**Which of the crystals that contain germanium reaches a target minimum direct gap**

Among 8 crystals that contain germanium, we look for a crystal whose minimum direct gap equals 4.100 eV within 0.100 eV. Each candidate is calculated in turn with revPBE in SIESTA 5.4.2.

For every candidate, the mean atomic mass is already known and appears in the following table.

```
candidate        mean atomic mass (u)
GeO2 (C222_1)                   34.88
TiGeO4 (F-43m)                  30.75
HfGeO4 (I4_1/a)                 52.52
Si2Ge (P-3m1)                   42.93
Si3GeO8 (R3m)                   23.74
SiGe (Imm2)                     50.36
In2Ge2O7 (C2/m)                 44.26
GeSnO4 (I-4)                    42.56
```

Among crystals that contain germanium, a higher mean atomic mass mostly goes with a smaller minimum direct gap in earlier results. We use this trend to choose the next candidate. A first calculation for In2Ge2O7 gives 1.410 eV. To bring the value up, we select Si3GeO8, whose mean atomic mass of 23.74 u is lower, and obtain 4.431 eV. The value exceeds the target, and we choose TiGeO4, whose mean atomic mass is higher at 30.75 u. It gives 4.067 eV. This crystal therefore matches the target of 4.100 eV, and the search stops after three runs.